Identification of a crystal with a target maximum zone-centre phonon frequency without LO shift among crystals that contain copper

Among 12 crystals that contain copper, the one with a maximum zone-centre phonon frequency without LO shift of 514.3 cm⁻¹, within 20.0 cm⁻¹, was sought. The maximum zone-centre phonon frequency without LO shift was calculated for one candidate at a time at the MACE-MPA-0 level with MACE. For each candidate, the mean nearest-neighbour distance obtained in earlier calculations is summarized in the table below.

\begin{tabular}{lrr}
\hline
candidate & structure & mean nearest-neighbour distance (Å) \\
\hline
Li4AlCu2Ag & R-3m & 2.59 \\
GaIn3Cu4O8 & P-3m1 & 1.94 \\
Ta2InCuO6 & R32 & 2.11 \\
TiAlCoCu & Pmmm & 2.52 \\
In4CuAg & I422 & 2.88 \\
CuBiO2 & P4mm & 2.12 \\
CaCu2PbSe4 & I-4 & 2.53 \\
Ca2CuBiO4 & P4/mmm & 2.25 \\
Zn6CuO7 & R3m & 2.00 \\
Cu3SeO2 & P-6m2 & 1.97 \\
Ti4Cu3Ir & P4/mmm & 2.67 \\
Al8CoCu3 & C2 & 2.48 \\
\hline
\end{tabular}

Earlier results for crystals that contain copper show that those with a larger mean nearest-neighbour distance mostly have a lower maximum zone-centre phonon frequency without LO shift. This trend was used to guide the choice of candidates. A value of 649.6 cm⁻¹ was obtained for the first candidate, GaIn3Cu4O8. Since the value exceeded the target, CuBiO2, with a larger mean nearest-neighbour distance of 2.12 Å, was calculated next, yielding 419.9 cm⁻¹. A straight line through the last two results put the target at a mean nearest-neighbour distance of about 2.05 Å. Of the candidates left, Zn6CuO7 came nearest, at 2.00 Å, and gave 520.3 cm⁻¹. This crystal matches the target of 514.3 cm⁻¹ within the tolerance and was accordingly taken as the result of the search.